Finding the biaxial strain in the (11-20) plane at which MgZnO2 (P3m1) reaches a target band gap

We sought the biaxial strain in the (11-20) plane at which the band gap of MgZnO2 (P3m1) reaches 3.50 eV, within 0.01 eV, using HSE06@PBE calculations in GPAW. Structural relaxation preceded these calculations and was done with PBEsol. Runs can be carried out only at 0, +1, +2 and +3 %, with no intermediate settings.

The first run, at 0 %, gives 3.58 eV. With the first run placed at one end of the range of settings and its result too high, all remaining candidates lie on a single side. Among them, +2 % comes next, and it gives 3.42 eV.

The linear estimate based on the last two runs is about +1.0 %, and the closest setting that can be used, +1 %, gives 3.50 eV. This agrees with the target of 3.50 eV within the tolerance, and the search therefore ends here.